Objective: identify which of 10 crystals that contain phosphorus has an electronic permittivity of 5.4, within 0.3. The electronic permittivity is calculated with LDA in VASP 6.6.1, one candidate at a time.

Known band gaps of the candidates, from earlier calculations, are as follows.

```
candidate         band gap (eV)
GaPO4 (P3_121)            4.701
P3N5 (Imm2)               2.564
AlGaAsP (Pmm2)            1.086
Al3AsP2 (Imm2)            1.319
Al4GaP5 (Imm2)            1.416
Sr3P2O8 (R-3m)            5.728
Al3AsP2 (I-4m2)           1.337
Na3PS4 (P-42_1c)          1.965
Al2GaP3 (P3m1)            1.391
BPO4 (P3_121)             7.237
```

Guide for crystals that contain phosphorus: a larger band gap mostly means a lower electronic permittivity, according to earlier results. Starting with AlGaAsP, the calculated electronic permittivity is 10.4. The result is above the target, so the next candidate has a larger band gap: GaPO4, at 4.701 eV. It gives 2.8. To raise the value, a crystal with a smaller band gap is taken: P3N5, at 2.564 eV. Its result is 5.3. This crystal is the one sought. The search is complete.